The aim is to find, among 11 crystals of three elements, a crystal whose effective hole mass is 0.8 mₑ to within 0.1 mₑ. Each candidate is calculated in turn with PBE+D3 using GPAW 26.7.0. The crystal structures were relaxed beforehand with PBEsol. The table below lists the minimum direct gap for each candidate, taken from earlier calculations.

| candidate | structure | minimum direct gap (eV) |
|---|---|---|
| MgZnSe2 | R3m | 1.673 |
| ZnCdTe2 | R3m | 0.840 |
| TlAsO4 | I-4 | 2.142 |
| Si3CO8 | C2 | 6.044 |
| In4AsP3 | P3m1 | 0.360 |
| Si3GeO8 | C2/m | 3.922 |
| Cd4SeS3 | P3m1 | 0.803 |
| In4AsP3 | Cm | 0.379 |
| CaMg2Bi2 | P-3m1 | 0.549 |
| GeSn3O8 | C2/m | 1.019 |
| NaInS2 | Pna2_1 | 2.188 |

Earlier results for crystals of three elements show that those with a larger minimum direct gap mostly have a larger effective hole mass, which helps guide the choice of the next candidate.

For the first candidate, Si3CO8, the calculated effective hole mass is 2.2 mₑ.

As the result lies above the target, the search continues with Si3GeO8, where the minimum direct gap is smaller at 3.922 eV, and obtains 1.3 mₑ.

The last two results, joined by a straight line, suggest a minimum direct gap of about 2.743 eV. That makes NaInS2 the next choice, with 2.188 eV, and it returns 0.8 mₑ.

This crystal fits the requirement, so no further candidates need to be checked.